## Identification of a crystal with a target band gap among crystals of space group Cc that contain sulfur

Among 10 crystals of space group Cc that contain sulfur, the one with a band gap of 2.6 eV, within 0.1 eV, was sought. The band gap was calculated for one candidate at a time at the PBE level with GPAW. The structures used here were obtained from a preceding relaxation with PBEsol.

Values of the mean atomic mass, available for all candidates beforehand, are collected below.

<table>
<tr><th>candidate</th><th>mean atomic mass (u)</th></tr>
<tr><td>ZnSiS3</td><td>37.9</td></tr>
<tr><td>GaAgSeS</td><td>72.2</td></tr>
<tr><td>ScAgSeS</td><td>66.0</td></tr>
<tr><td>Li2CS2O</td><td>17.7</td></tr>
<tr><td>In2S3</td><td>65.2</td></tr>
<tr><td>BaSeS</td><td>82.8</td></tr>
<tr><td>GaAuS3</td><td>72.6</td></tr>
<tr><td>InAuS3</td><td>81.6</td></tr>
<tr><td>Cd3TeSeS</td><td>96.0</td></tr>
<tr><td>InAgSeS</td><td>83.4</td></tr>
</table>

Earlier results for crystals of space group Cc that contain sulfur show that those with a higher mean atomic mass mostly have a smaller band gap. This trend was used to guide the choice of candidates. Initially, BaSeS was calculated, and its band gap was found to be 1.0 eV. A crystal with a lower mean atomic mass was required, since the result was too low. For ZnSiS3, with 37.9 u, the calculation yielded 2.6 eV. This crystal matches the target of 2.6 eV within the tolerance and was accordingly taken as the result of the search.